The aim here is to find the pressure at which SrMg (CsCl type) has a lattice parameter a of 3.98 Å, within 0.01 Å. The calculations use PBE in VASP 6.6.1. Runs exist for 0, 1, 2 and 4 GPa and for no other settings.

The search begins at 0 GPa, with a result of 4.18 Å.

So far the result is too high. We know that pressure usually shortens the lattice parameters, so the search moves to 2 GPa. That run gives 4.07 Å.

A straight line through the last two runs reaches the target at about 3.6 GPa. The nearest available setting is 4 GPa, which gives 3.98 Å.

This lands within the tolerance around the target of 3.98 Å, so no further runs are needed.